# Search among crystals that contain copper for a target density of states near the Fermi level

This section searches 10 crystals that contain copper for a density of states near the Fermi level of 0.18 states/eV per atom ± 0.02 states/eV per atom. Calculations use HISS+SOC in the unnamed plane-wave code, one candidate at a time. Input structures: relaxed with r2SCAN.

Each candidate is listed with its known mean atomic mass.

```
candidate,structure,mean atomic mass (u)
TiNbCu,P4/nmm,68.1
Al3CuRu2,Cmmm,57.8
CuPt3,Cmmm,162.2
CuRu5,P-6m2,94.8
TiCuW,P4/nmm,98.4
TiTaCu,P4/nmm,97.5
InCu3,P6_3/mmc,76.4
NiCu3,P6_3/mmc,62.3
AlCu3,P6_3/mmc,54.4
TiCuMo,P4/nmm,69.1
```

In earlier results for crystals that contain copper, mean atomic mass and density of states near the Fermi level mostly rise together: a higher mean atomic mass means a higher density of states near the Fermi level. This informs which candidate is tried.

Candidate 1: CuRu5, result 0.66 states/eV per atom.

This is too high, so a crystal with a lower mean atomic mass is next: Al3CuRu2, with 57.8 u. It gives 0.19 states/eV per atom.

This crystal is the one that was looked for.